Problem: which of the 9 crystals that contain tellurium has a band gap of 0.50 eV, to within 0.10 eV? The band gap is calculated with rSCAN in GPAW, one candidate at a time. Structural relaxation had been carried out beforehand with PBE.

The mean atomic mass, already known for each candidate, is listed below.

\begin{tabular}{lrr}
\hline
candidate & structure & mean atomic mass (u) \\
\hline
CdPbTeS & R3m & 119.8 \\
MgTe & wurtzite & 76.0 \\
Zn3Cd3Te2C2 & Cmm2 & 81.3 \\
GaCuTe2 & R-3m & 97.1 \\
HgSn2Te2Se & P-3m1 & 128.7 \\
ScCuTe2 & R-3m & 90.9 \\
Na8TeSeO10 & P1 & 27.5 \\
Cs2TeCl6 & Fm-3m & 67.3 \\
GaInTe2 & I222 & 109.9 \\
\hline
\end{tabular}

Earlier results for crystals that contain tellurium show that those with a higher mean atomic mass mostly have a smaller band gap. This guides the choice.

Candidate 1 is Cs2TeCl6, with a band gap of 2.96 eV.

Above target, so the next candidate has a higher mean atomic mass. This is HgSn2Te2Se, at 128.7 u, giving 0.00 eV.

A linear estimate from the last two results gives a mean atomic mass of roughly 118.3 u. The closest remaining candidate is CdPbTeS, at 119.8 u, which gives 0.55 eV.

That matches the target within the tolerance, and the search is complete after three runs.